The effective electron mass of crystals that contain lithium and a search for a chosen value

I tried to identify which of 12 crystals that contain lithium has an effective electron mass matching 0.12 mₑ within 0.03 mₑ. For this I ran r2SCAN calculations in VASP, one candidate at a time. The atomic positions and cell shapes come from a relaxation that I had done before with PBEsol.

Earlier calculations give the minimum direct gap for every candidate. I list them below.

```
candidate              minimum direct gap (eV)
Li2WPbO6 (P4/m)                           0.52
RbNaLi2O2 (Pmn2_1)                        2.10
LiAl4Ag3O8 (C2)                           1.88
Na2Li2TeO (R3m)                           1.60
Li4Ti2SiGeO10 (P-4m2)                     4.27
Li5AsO (F-43m)                            0.98
Li5SbO (F-43m)                            1.37
Na3LiAl4O8 (C2)                           4.56
Li4YTaO6 (C2)                             4.55
LiInTe2 (P3m1)                            0.36
Li4BrCl3 (C2/m)                           6.58
Li3AsO4 (I4/mmm)                          2.57
```

I chose the next candidate based on earlier results for crystals that contain lithium, where a larger minimum direct gap usually comes with a larger effective electron mass.

I began the search with Li4YTaO6 and obtained 0.88 mₑ. This was too high, so I chose a crystal with a smaller minimum direct gap next: RbNaLi2O2, whose minimum direct gap is 2.10 eV. It gave 0.49 mₑ. Because the result was too high, I looked for a smaller minimum direct gap and chose Li5AsO at 0.98 eV. I got 0.17 mₑ. From a linear estimate based on the last two results, the target should lie near a minimum direct gap of 0.80 eV. The closest remaining candidate was Li2WPbO6, at 0.52 eV, which gave 0.21 mₑ. Against my expectation, Li2WPbO6 moved the result away from the target. So other things besides the minimum direct gap must play a role, and I carried on. To bring the result down, I went to LiInTe2, which has a smaller minimum direct gap (0.36 eV). Its result was 0.11 mₑ. That meets the target of 0.12 mₑ within the tolerance, so this is the crystal I wanted, found after five runs.